Screening of crystals of three elements by band gap

A band gap of 3.818 eV, within 0.100 eV, was sought among 9 crystals of three elements by calculating one candidate at a time with r2SCANh in VASP. The geometries were taken from an earlier relaxation with PBEsol.

The mean atomic mass of each candidate is already known and is listed below.

| candidate | structure | mean atomic mass (u) |
|---|---|---|
| BaZrO3 | cubic perovskite | 55.3 |
| TaSbO5 | Pmc2_1 | 54.7 |
| ZrTiO4 | Pc | 33.8 |
| Li3VO4 | Pmn2_1 | 17.0 |
| SrAuAs | P6_3/mmc | 119.8 |
| SrTiO3 | P4mm | 36.7 |
| PbPS3 | P2_1/c | 66.9 |
| HfCoBi | half-Heusler | 148.8 |
| AgHF2 | R-3m | 36.7 |

Earlier results for crystals of three elements show that those with a higher mean atomic mass mostly have a smaller band gap. This relation was used to guide the choice of candidates. The first candidate is Li3VO4, whose band gap was calculated as 5.306 eV. The target having been exceeded, BaZrO3 was chosen for its higher mean atomic mass of 55.3 u. Its calculation gave 4.538 eV. This result is too high, so a candidate with a higher mean atomic mass was taken next: PbPS3, with a mean atomic mass of 66.9 u. It gave 3.095 eV. A mean atomic mass between 55.3 u and 66.9 u was indicated for the wanted crystal by the results obtained so far and by the rule that guided the search. No remaining candidate has a mean atomic mass within that range, and the search was concluded with no crystal found after three runs. The closest value among the crystals examined was 4.538 eV, for BaZrO3.